At which share of Si replaced by Ge does the lattice parameter a of Si (I4/mmm) reach 6.92 Å, within 0.01 Å? This is answered by calculations with r2SCAN in GPAW 26.7.0. Calculations are available only at the following settings: 0, 25, 62.5, 87.5 and 100 %.

A first calculation at 25 % returns 6.73 Å. Since the result is too low and the direction of change is not yet known, a second setting, 87.5 %, is tested. It gives 6.91 Å. With this the target of 6.92 Å is met within the tolerance, and the search is complete.